Which of 11 crystals of space group P3m1 that contain nitrogen has a minimum direct gap within 0.10 eV of 5.42 eV? Candidates are calculated one by one with r2SCAN in VASP 6.6.1. The volume per atom of each candidate is known from earlier calculations and is listed below.

\begin{tabular}{lr}
\hline
candidate & volume per atom (Å³) \\
\hline
TiZnN2 & 10.6 \\
Y3Sc2BN6 & 12.0 \\
Al5In3N8 & 12.3 \\
AlGa4InN6 & 11.9 \\
AlGaB2N4 & 8.4 \\
Al2GaInN4 & 11.9 \\
CuBiNF & 16.9 \\
ZrZnN2 & 12.3 \\
AlB5N6 & 6.6 \\
AlGaIn2N4 & 13.2 \\
HfZnN2 & 12.0 \\
\hline
\end{tabular}

The candidates are crystals of space group P3m1 that contain nitrogen. For such crystals of space group P3m1 that contain nitrogen, earlier results link a larger volume per atom with a smaller minimum direct gap in most cases. The choice relies on this link.

Starting with HfZnN2, the result is 3.03 eV. The result is too low, so the next candidate has a smaller volume per atom: AlGaB2N4, at 8.4 Å³. It gives 4.29 eV. Below target. Next is AlB5N6, chosen for its smaller volume per atom (6.6 Å³), with the result 5.41 eV. This crystal meets the target, which ends the search.